**Finding the pressure that gives a target lattice parameter a for GeTe (R3m)**

The aim is the pressure at which GeTe (R3m) has a lattice parameter a of 4.225 Å (tolerance 0.005 Å). Runs were done with optB88-vdW in VASP. There are no runs outside 0, 1, 2 and 4 GPa, so intermediate settings cannot be checked.

First run, at 1 GPa: 4.212 Å. The value so far is too low. Since pressure usually shortens the lattice parameters, the next setting to try is 0 GPa, which gives 4.235 Å. No setting hits the target. 0 GPa and 1 GPa are neighbours and bracket 4.225 Å, but neither result is within the tolerance. The closest is 0 GPa, at 4.235 Å. Linear interpolation between the two puts the target at about 0.4 GPa.